### How biaxial strain in the (100) plane controls the density of In2AsP (I-42d)

Calculations in UPET with PET-MAD-S 1.6+D3(BJ) are used here. They should find the biaxial strain in the (100) plane at which In2AsP (I-42d) reaches a density of 5.20 g/cm³, within 0.01 g/cm³. Only a limited set of settings is available. It consists of 0, +0.8, +1.6 and +2.4 %.

The first run, at 0 %, gives 5.23 g/cm³. Our value is too high. Because stretching a crystal usually lowers its density, the search moves toward +1.6 %. That run gives 5.17 g/cm³.

The linear estimate from the last two runs is +0.80 %. Nearest to that is +0.8 %, which gives 5.20 g/cm³. It meets the tolerance. In total the search took three runs.